Which of 11 crystals that contain niobium has a density of 10.2 g/cm³, within 0.2 g/cm³? The density is calculated for one candidate at a time, with LDA in VASP.

The known values of the mean atomic mass for all candidates are as follows.

\begin{tabular}{lr}
\hline
candidate & mean atomic mass (u) \\
\hline
LuHf2NbO8 (Cmm2) & 62.74 \\
NbAlPb2O6 (P4/mmm) & 63.03 \\
HfNbSiGeO8 (I-4m2) & 41.68 \\
TaNb5N6 (Cm) & 60.79 \\
Ta3NbPt2 (Pmc2\_1) & 170.99 \\
NbSi2 (P6\_222) & 49.69 \\
NbSi2 (I4/mmm) & 49.69 \\
ZrNbC2 (P-3m1) & 52.04 \\
Nb2O5 (Pmmn) & 37.97 \\
SrNbPS6 (P312) & 44.87 \\
NbB (Cmcm) & 51.86 \\
\hline
\end{tabular}

Among crystals that contain niobium, a higher mean atomic mass mostly goes with a higher density, according to earlier results. The search uses this to choose the next candidate. First in line is Ta3NbPt2, with a calculated value of 17.0 g/cm³. To bring the value down, the search moves to a lower mean atomic mass. With 62.74 u, LuHf2NbO8 is chosen, and it gives 8.5 g/cm³. To bring the value up, the search moves to a higher mean atomic mass. With 63.03 u, NbAlPb2O6 is chosen, and it gives 8.8 g/cm³. No match was found. The expected mean atomic mass lies between 63.03 u and 170.99 u, based on the results collected and on the rule that steered the search. None of the candidates not yet tried falls inside this interval. The one that came closest was NbAlPb2O6, with 8.8 g/cm³.